We determine the pressure for which the volume per atom of CrN (I4/mmm) equals 8.363 Å³ within 0.010 Å³, and we do so by running PBEsol calculations in VASP. For this question, the available settings are 0, 2.5, 5 and 10 GPa, and we cannot compute any values in between.

We start at 10 GPa and obtain 8.154 Å³. The current value is too low, and pressure lowers the volume per atom. The next setting is therefore 2.5 GPa. It returns 8.364 Å³.

Since the value is within the tolerance, the search ends. An interpolation between the runs gives about 2.54 GPa as the setting for exactly 8.363 Å³.